Task: find the biaxial strain in the (100) plane at which BaTiO3 (P4mm) has a mean nearest-neighbour distance of 2.081 Å ± 0.001 Å, using PBEsol in Quantum ESPRESSO. You can run the calculation at -3, -1.5, 0, +1.5 and +3 %, but at no other setting.

Starting point: +1.5 %, giving 2.083 Å. The value exceeds the target. To find the direction, a second run is made at 0 %. It gives 2.086 Å.

A linear estimate based on the last two runs gives about +2.5 %. The closest setting available is +3 %, with 2.081 Å. The result is close enough to 2.081 Å, and the search ends here.